Among 10 crystals of space group P6_3/mmc, we want one with a density of 5.1 g/cm³, accepting a deviation of up to 0.2 g/cm³. The candidates are run one by one with PBE+rVV10L in VASP. To guide the choice, the table gives the mean atomic mass of every candidate, which we already have.

```
candidate  mean atomic mass (u)
Cu3Sn                     77.34
Ag                       107.87
MoN                       54.98
WTe2                     146.35
SnS2                      60.94
Ge                        72.63
BaAgAs                   106.71
BN                        12.41
Y2In                      97.54
WS2                       82.65
```

Within crystals of space group P6_3/mmc, earlier results link a higher mean atomic mass to a higher density in most cases. This relation shapes the choice of candidates. For the first candidate, SnS2, the result is 4.4 g/cm³. Since the value is too low, we picked Ge, which has a higher mean atomic mass of 72.63 u. The result is 5.0 g/cm³. This crystal is the one we were looking for, so the search stops here.